Here there are 11 crystals of space group P3m1, and the goal is the one whose maximum zone-centre phonon frequency without LO shift comes to 443 cm⁻¹, within 20 cm⁻¹. Each candidate is calculated separately with r2SCAN, using the unnamed plane-wave code. Each candidate's mean nearest-neighbour distance is already known from earlier calculations, and the table below lists them:

```
candidate,mean nearest-neighbour distance (Å)
Al3Ga3Sb5As,2.608
MgGeBiN,2.151
AlIn3P4,2.482
In3AsP2,2.571
AlGaInSb3,2.690
HfAl2W3C2,2.296
GaIn5SbN5,2.158
Cd4TeSe2S,2.640
Hg6Te3Se2S,2.704
ZrNbN,2.224
ZrHfAsC,2.445
```

We lean on earlier results for crystals of space group P3m1 here, which show that those with a larger mean nearest-neighbour distance mostly have a lower maximum zone-centre phonon frequency without LO shift.

1. Beginning with AlGaInSb3, we get a maximum zone-centre phonon frequency without LO shift of 318 cm⁻¹.
2. The value is too low. The next choice is therefore In3AsP2, which has a smaller mean nearest-neighbour distance of 2.571 Å, and its result is 327 cm⁻¹.
3. Since that is too low, AlIn3P4, with a smaller mean nearest-neighbour distance of 2.482 Å, is next. Result: 431 cm⁻¹.

With that result, close to 443 cm⁻¹, this crystal is the one the search was looking for.